# Finding the biaxial strain in the (11-20) plane that gives Os (hcp) a wanted maximum zone-centre phonon frequency without LO shift

The question here concerns Os (hcp): what biaxial strain in the (11-20) plane brings its maximum zone-centre phonon frequency without LO shift to 202.9 cm⁻¹, give or take 2.0 cm⁻¹? Calculations with PBEsol, carried out in SIESTA, provide the answer. A run is possible at each of 0, +1, +2 and +3 %, and these are the only settings we can use.

Starting at 0 %, we obtain 220.6 cm⁻¹. An extreme setting was used for the first run, and the value it produced is too high. This leaves settings on one side only, and the natural next step is +2 %. That run gives 201.5 cm⁻¹. With this result inside the tolerance, the search stops, having taken two runs in total.